Finding a target formation energy among crystals that contain titanium

The task: find, among 13 crystals that contain titanium, one with a formation energy of -0.8334 eV/atom, to within 0.0800 eV/atom. Each candidate is calculated separately with r2SCAN in the unnamed code. Each candidate's volume per atom has been calculated before. The values are listed below.

| candidate | volume per atom (Å³) |
|---|---|
| TiAlMo2C2 (P6_3/mmc) | 12.1 |
| Ti3N2 (R-3m) | 11.1 |
| Ti2SnC (P6_3/mmc) | 14.9 |
| Ti2CrB2 (P4/mbm) | 10.6 |
| TiNbMo2 (F-43m) | 16.2 |
| Ba2SrTi3O9 (Pm) | 12.7 |
| Ti3CN2 (Immm) | 9.7 |
| Ti3Cr2N5 (C2/m) | 9.2 |
| Ti6AlGaC2 (P4/mmm) | 14.4 |
| TiGe3O8 (Immm) | 9.6 |
| TiSnPb2O6 (P4mm) | 13.3 |
| Ti5Nb (Cm) | 17.4 |
| TiAl2 (Cmmm) | 15.7 |

In crystals that contain titanium, volume per atom and formation energy mostly rise together: a larger volume per atom goes with a higher formation energy. Earlier results show this, and we use it here.

The first candidate is TiAl2. Its formation energy comes out at -0.4758 eV/atom.

Since the result is too high, we choose a crystal with a smaller volume per atom. This is Ti2SnC, at 14.9 Å³. Its result is -0.8352 eV/atom.

This is the crystal we wanted. It took two runs.